The question is which of 10 crystals that contain zirconium has an elastic constant C11 of 310 GPa, within 10 GPa. The elastic constant C11 is calculated with GFN1-xTB in tblite 0.8.0, one candidate at a time.

The table below lists the volume per atom of every candidate, taken from earlier calculations.

| candidate | structure | volume per atom (Å³) |
|---|---|---|
| ZrSi4GeN8 | R3m | 9.67 |
| ZrSi3Ge3C | P3m1 | 20.90 |
| ZrSi4GeN8 | I-4 | 11.22 |
| ZrTi4N5 | R-3m | 9.34 |
| LiZr4CuS8 | F-43m | 20.27 |
| ZrW3Se8 | P-6m2 | 20.06 |
| ZrV3C4 | Pm-3m | 9.62 |
| ZrWSe3S | P3m1 | 20.78 |
| ZrSi5C6 | P31m | 11.99 |
| ZrW3Se5S3 | P3m1 | 19.25 |

Within crystals that contain zirconium, those with a larger volume per atom have mostly shown a lower elastic constant C11 in earlier results, and the selection follows this rule. The search opens with ZrSi3Ge3C, at 145 GPa. This is too low, so a crystal with a smaller volume per atom is next: ZrSi5C6, with 11.99 Å³. It gives 311 GPa. This is the crystal sought, and the search ends.